Suppose we need the band gap of LaAlO3 (I4/mcm) to be 3.44 eV, to within 0.02 eV. At which strain along [001] under uniaxial stress does that happen? Calculations with PBE in VASP can tell us. Before you choose, check which settings are available. The calculations exist only for 0, +1, +2 and +3 %.

To begin, a run at 0 % yields 3.57 eV. At this point the search has one direction open: the first run used an end setting and its value was too high. So +1 % is next, and it gives 3.43 eV. That is within the tolerance of the target, so the search is finished.